Question: which of these 13 crystals of space group Cm reaches a formation energy of −3.1024 eV/atom, within 0.1000 eV/atom? I answer it by calculating candidates one by one with PBE in CP2K 2026.2.

From earlier calculations, the candidates have the following mean nearest-neighbour distances.

```json
[
  {"candidate": "Y2VAlO7", "mean nearest-neighbour distance (Å)": 1.84},
  {"candidate": "Sc3GaIn2N6", "mean nearest-neighbour distance (Å)": 2.08},
  {"candidate": "Ru3Te5Se", "mean nearest-neighbour distance (Å)": 2.61},
  {"candidate": "Ag2As2TeSe2S3", "mean nearest-neighbour distance (Å)": 2.44},
  {"candidate": "Li4VInO6", "mean nearest-neighbour distance (Å)": 1.83},
  {"candidate": "Si5Ge5SnC", "mean nearest-neighbour distance (Å)": 2.27},
  {"candidate": "SiSnPbC", "mean nearest-neighbour distance (Å)": 2.28},
  {"candidate": "Ge2SnTe2Se", "mean nearest-neighbour distance (Å)": 2.83},
  {"candidate": "ScAl3O6", "mean nearest-neighbour distance (Å)": 1.91},
  {"candidate": "In4SbAs2P", "mean nearest-neighbour distance (Å)": 2.66},
  {"candidate": "Ge2BiSbTe4Se", "mean nearest-neighbour distance (Å)": 2.81},
  {"candidate": "Hf2TiVO8", "mean nearest-neighbour distance (Å)": 1.90},
  {"candidate": "Al2InBN4", "mean nearest-neighbour distance (Å)": 1.78}
]
```

Earlier results for crystals of space group Cm show that those with a larger mean nearest-neighbour distance mostly have a higher formation energy. I use this to choose the next candidate. First I calculate ScAl3O6: −2.8797 eV/atom. To bring the value down I need a smaller mean nearest-neighbour distance, so I calculate Y2VAlO7 (1.84 Å) and find −3.1152 eV/atom. That matches the target of −3.1024 eV/atom within the tolerance, so I stop here.